The task: find, among 10 crystals of space group R3m, a crystal whose elastic constant C44 is 91.0 GPa within 3.0 GPa. We run PET-OMAD-S in UPET, one candidate at a time.

Here is the volume per atom of each candidate, as found in earlier calculations.

| candidate | volume per atom (Å³) |
|---|---|
| ZrVWC2 | 11.949 |
| ZrSi4GeN8 | 9.484 |
| KLaAsCl | 30.987 |
| CdSnSbP | 29.749 |
| CdCu4S5 | 18.165 |
| ZrSiC2 | 13.217 |
| Ga4InN5 | 12.177 |
| Ga2CS | 15.779 |
| CdSnP2 | 25.250 |
| Al3Ga2As5 | 22.835 |

For crystals of space group R3m, earlier results point to a pattern: when the volume per atom is larger, the elastic constant C44 is mostly lower. We choose candidates with that in mind.

First up is KLaAsCl, which gives 14.3 GPa. Since that is too low, we choose Ga2CS, with a smaller volume per atom of 15.779 Å³, and obtain 39.8 GPa. The result falls short, so we pick ZrSi4GeN8, whose volume per atom is smaller at 9.484 Å³. We get 171.6 GPa. Fit a straight line to the last two results and the target falls at a volume per atom of roughly 13.334 Å³. We take ZrSiC2, with 13.217 Å³, and get 23.8 GPa. A linear estimate through the last two points suggests a volume per atom near 11.520 Å³. ZrVWC2, with 11.949 Å³, is the nearest candidate left, and it gives 89.3 GPa. That matches the target 91.0 GPa within the tolerance, so this is the crystal we wanted.